A crystal with a specified minimum direct gap from among crystals of three elements

To find a crystal among 11 crystals of three elements with a minimum direct gap of 0.689 eV (within 0.090 eV), candidates were calculated one after another at the rMGGAC level using VASP. The geometries were taken from earlier relaxations performed with HSE06. Each candidate's mean atomic mass, known in advance, is listed below.

| candidate | mean atomic mass (u) |
|---|---|
| AgGaS2 (I-42d) | 60 |
| MgCdS2 (P-4m2) | 50 |
| GeSn4Te5 (I4) | 119 |
| MgCdTe2 (P-4m2) | 98 |
| RbKS (P4/nmm) | 52 |
| CdGeP2 (I-42d) | 62 |
| B2AsP (P-4m2) | 32 |
| CaSiO3 (cubic perovskite) | 23 |
| B2SbAs (P-4m2) | 55 |
| AlGa2N3 (P3m1) | 35 |
| AlBiO3 (R-3c) | 57 |

For crystals of three elements, earlier results indicate that the minimum direct gap is mostly smaller where the mean atomic mass is higher. We use this to guide the choice.

For the first candidate, RbKS, the calculation gives 3.234 eV.

As the result is too high, MgCdTe2 was taken next because of its higher mean atomic mass, 98 u, and it gives 2.869 eV.

With the result above the target, we turned to GeSn4Te5, whose mean atomic mass of 119 u is higher, and found 0.653 eV.

The search therefore ends with this crystal, which is the one that was sought.